This part of the data set records a search for the strain along [110] under uniaxial stress that brings the mean nearest-neighbour distance of ZnTe (zinc blende) to 2.642 Å, to within 0.001 Å, using calculations with Stillinger-Weber in LAMMPS. Calculations in this data set can be run only at -4.5, -3, -1.5 and 0 %, and no intermediate settings are available.

A first calculation at -3 % returns 2.624 Å. The value so far was too low, and since stretching a crystal usually moves its atoms apart, the search moved to 0 %, which gave 2.642 Å. This meets the target of 2.642 Å within the tolerance, and the search stopped after two runs in total.